This part of the data set asks which of 12 crystals of space group I4/mcm has a Debye temperature of 133 K, within 10 K. The Debye temperature is calculated for one candidate at a time with PET-OMat-S in UPET 0.3.1. Previous calculations provide the mean nearest-neighbour distance of each candidate. They are summarised in the table below.

\begin{tabular}{lr}
\hline
candidate & mean nearest-neighbour distance (Å) \\
\hline
Ta5SiB2 & 2.3812 \\
Al2Pt & 2.6405 \\
In2Ni & 2.7340 \\
Ta2Pt & 2.6988 \\
VMo4Si2Ge & 2.5295 \\
Mg2Ni & 2.6479 \\
CoPb2 & 2.8829 \\
Fe5SnB2 & 2.1252 \\
CoGe2 & 2.5204 \\
AlPd3 & 2.5802 \\
TlSe & 2.9296 \\
PtPb2 & 2.9942 \\
\hline
\end{tabular}

Among crystals of space group I4/mcm, earlier results suggest that the Debye temperature mostly falls as the mean nearest-neighbour distance rises. The search uses this to choose the next candidate.

Ta5SiB2 is calculated first, with a result of 480 K.

The last result is too high, so a crystal with a larger mean nearest-neighbour distance is next: TlSe, whose mean nearest-neighbour distance is 2.9296 Å. It gives 107 K.

A linear estimate from the last two results places the target near a mean nearest-neighbour distance of 2.8914 Å. The closest remaining candidate is CoPb2, at 2.8829 Å. It gives 163 K.

This search did not find a matching crystal in three runs. Its results, read together with the search rule, place the wanted mean nearest-neighbour distance between 2.8829 Å and 2.9296 Å. No untried candidate has a mean nearest-neighbour distance within those bounds. The closest value obtained was 107 K, for TlSe.